Calculations with PBEsol in VASP show at which biaxial strain in the (10-10) plane the volume per atom of Ga2In2As3P (P3m1) comes to 24.696 Å³, within 0.050 Å³. Only the settings 0, +1, +2 and +3 % are available for runs.

First, a run at +1 %. It gives 25.052 Å³.

The current result is too high. Because stretching a crystal usually gives it more volume, the search turned to 0 %, which gave 24.728 Å³.

This meets the target of 24.696 Å³ within the tolerance. The search ends after two runs.